### Exercise: screening crystals that contain tungsten for a chosen density

Which of 10 crystals that contain tungsten has a density of 9.69 g/cm³, within 0.40 g/cm³? I calculate the density with PBEsol in the unnamed plane-wave code, one candidate at a time. Below is the mean atomic mass of all candidates, known before the search.

| candidate | structure | mean atomic mass (u) |
|---|---|---|
| Al2WMo5 | P-4m2 | 89.7 |
| CrFe10W | Cm | 66.2 |
| ZrWN | P3m1 | 96.4 |
| BaCaW2O8 | I-4 | 56.1 |
| Cs2WI6 | Fm-3m | 134.6 |
| Pt3W | I4/mmm | 192.3 |
| W5Ge3 | P6_3/mcm | 142.1 |
| WMoSi2Ge2 | P4/mmm | 80.2 |
| TiWC2 | P-4m2 | 63.9 |
| WSiO4 | I4_1md | 46.0 |

In earlier results for crystals that contain tungsten, the mean atomic mass and the density mostly rise together: a higher mean atomic mass usually means a higher density. I let this guide the search. I start with W5Ge3. The calculation gives 15.63 g/cm³. Too high. The next candidate should have a lower mean atomic mass, so I pick WMoSi2Ge2 (80.2 u), which gives 9.46 g/cm³. I have found my crystal. WMoSi2Ge2 comes to 9.46 g/cm³, after two runs in total.